Tuning the transverse strain of MgSnO2 (P2_1/m) through the strain along [010] under uniaxial stress

Target: a transverse strain of -0.138 % for MgSnO2 (P2_1/m), within 0.020 %. The strain along [010] under uniaxial stress is varied in PBEsol runs with Quantum ESPRESSO. Calculations can be done at -1, -0.5, +0.5 and +1 % and at no other settings.

First run at -1 %: 0.200 %. A crystal that is stretched in one direction usually shrinks across it. With the current value too high, the next setting is -0.5 %, which yields 0.102 %. A straight line through the last two runs reaches the target at about +0.72 %. The nearest available setting, +0.5 %, gives -0.098 %. Right direction, not far enough. Next is +1 %, which gives -0.206 %. Between the neighbouring settings +0.5 % and +1 % the result crosses the target -0.138 %, yet both miss the tolerance. +0.5 % is the closest, at -0.098 %, and a straight line between the two results meets the target at roughly +0.69 %.